## Finding the pressure that gives TiPtTe4 (P2/m) a chosen lattice parameter c

The task is to find the pressure at which TiPtTe4 (P2/m) has a lattice parameter c of 6.741 Å, within 0.001 Å. The calculations use r2SCAN+D3(BJ) in VASP. Runs are possible only at 0, 0.5, 1 and 1.5 GPa.

The first run is at 0 GPa and gives 6.747 Å. So far the value is too high. It is known that pressure usually shortens the lattice parameters. This points to 0.5 GPa as the next setting. The result is 6.741 Å. This matches the target of 6.741 Å within the tolerance. The search stops here.